## A search among films that contain silicon for a wanted ionisation energy

The task is to find, among 16 films that contain silicon, one whose ionisation energy equals 5.38 eV within 0.10 eV. Calculations with PBEsol in GPAW are done one candidate at a time. The table below gives the band gap of each candidate, taken from earlier calculations.

\begin{tabular}{lrrr}
\hline
candidate & crystal structure & film & band gap (eV) \\
\hline
ZrSiO4(110) & F-43m & 5.8 Å & 1.2 \\
MgSiAs2(110) & I-42d & 12.6 Å & 0.9 \\
Mg6SiGe2(001) & Immm & 13.5 Å & 0.3 \\
Al2Si2O7(001) & C2/c & 8.8 Å & 4.8 \\
Si4GeSn(010) & Imm2 & 4.0 Å, H-capped & 1.5 \\
Li2CdSiO4(100) & C2/m & 19.2 Å & 2.0 \\
Si5Sn(11-20) & P3m1 & 4.0 Å, H-capped & 2.0 \\
Mg2SiO4(010) & Pbam & 4.4 Å & 2.8 \\
Cd2SiSnP4(100) & I-4 & 11.5 Å & 0.9 \\
SiC(10-10) & wurtzite & 13.3 Å, H-capped & 2.5 \\
SiPbC2(11-20) & P3m1 & 6.8 Å & 0.3 \\
Si2CN4(100) & Aea2 & 13.8 Å & 3.7 \\
Mg4SiGe(11-20) & R-3m & 9.0 Å & 0.4 \\
SiGeO4(010) & Pmn2\_1 & 8.7 Å & 3.1 \\
TiSiN2O(010) & Cc & 5.8 Å & 2.0 \\
SiGe4Sn(100) & Imm2 & 6.1 Å, H-capped & 1.0 \\
\hline
\end{tabular}

Earlier results for films that contain silicon show a pattern. Those with a larger band gap mostly have a higher ionisation energy. This guides the choice of candidates.

A first calculation, for SiPbC2(11-20), gives an ionisation energy of 5.01 eV. Too low. We move to a larger band gap and select MgSiAs2(110), with 0.9 eV. There the value is 5.27 eV. Drawing a straight line through the last two points, we expect the target at a band gap of roughly 1.2 eV. We take ZrSiO4(110) (1.2 eV), the nearest remaining. The result is 5.39 eV. The search is complete after three runs. This is the crystal sought.